### Worked example: choosing among crystals of space group Cm by minimum direct gap

Which of 15 crystals of space group Cm has a minimum direct gap of 2.2 eV, to within 0.1 eV? We calculate the minimum direct gap for one candidate at a time, using PBEsol in VASP. We start from what earlier calculations have already established, namely the formation energy of each candidate, given in the table that follows.

\begin{tabular}{lr}
\hline
candidate & formation energy (eV/atom) \\
\hline
Al2B4Sb2As3P & 0.0905 \\
GaInBN3 & -0.3973 \\
Na2BrClO6 & -0.7025 \\
Al6As5P & -0.4558 \\
Cs4LiV2AgO8 & -2.0942 \\
VZnAsO6 & -1.7125 \\
Y2ScInN4 & -1.3901 \\
Cd5Se2S3 & -0.5917 \\
Mg2ZnCdTe4 & -0.5896 \\
Ge4Sn2Te3Se3 & -0.2084 \\
Al4In2Sb3As3 & -0.1984 \\
Na3TaNb2O9 & -2.6311 \\
NaLiP2Se4 & -0.4574 \\
B4Sb2AsP & 0.1404 \\
Mg5HgTe6 & -0.7024 \\
\hline
\end{tabular}

For crystals of space group Cm, earlier results indicate that formation energy and minimum direct gap mostly run against each other. A higher formation energy tends to mean a smaller value of minimum direct gap, and we let this steer the search.

1. We start with GaInBN3, for which the calculation gives 1.2 eV.
2. The value lies below the target, so the next candidate should have a lower formation energy. We take Y2ScInN4, with -1.3901 eV/atom, and obtain 1.3 eV.
3. We are below the target and therefore move to a lower formation energy. For Cs4LiV2AgO8, at -2.0942 eV/atom, we find 3.1 eV.
4. The straight line through the two latest results meets the target at a formation energy of about -1.7421 eV/atom. Among the remaining crystals VZnAsO6, with -1.7125 eV/atom, is closest, and its result is 2.2 eV.

This time we obtain 2.2 eV for VZnAsO6, which meets the target after four runs.